The question addressed is which thickness of a film with (010) faces gives GaIn3Sb2As2 (Cm) an ionisation energy of 4.742 eV to within 0.008 eV. The answer comes from a series of PBEsol calculations in GPAW 26.7.0. Runs are possible only at the following settings: 4.4, 6.6, 8.8 and 11 Å.

The search begins at 4.4 Å, where the calculation gives 4.968 eV. With the starting setting at the edge of what is available and its result above the target, the search can only proceed in one direction. It moves to 8.8 Å, where the calculation returns 4.746 eV. The result is within the tolerance, so the workflow accepts it and stops the search.